The target is a density of 4.20 g/cm³ for AlGaIn2P4 (R3m), within 0.01 g/cm³. To find the biaxial strain in the (0001) plane that gives it, runs with PBEsol in VASP were made. Runs are restricted to -1.6, -0.8, 0, +0.8 and +1.6 %, and no intermediate settings can be computed.

Starting at -0.8 %, the calculation yields 4.15 g/cm³.

It is known that stretching a crystal usually lowers its density. As the current value is too low, the next setting is -1.6 %, and it gives 4.20 g/cm³. This lies within the tolerance, and the search ends here.